This section finds the shear strain between [100] and [001] at which Al2AsP (P-4m2) has a minimum direct gap of 2.663 eV, within 0.010 eV. The runs use PBE0 in VASP 6.6.1. The structures used here come from an earlier relaxation with PBE. The available runs are limited to 0, +1.8, +3.6 and +5.4 %.

Starting at 0 %, the value is 2.878 eV.

Too high a result at the end of the range leaves only one direction open. The first run gave such a result. The next run therefore uses +3.6 %. It yields 2.741 eV.

A straight line through the last two runs reaches the target at about +5.6 %. The nearest setting available is +5.4 %. It gives 2.661 eV.

With this, the target is reached. Three runs were needed in total.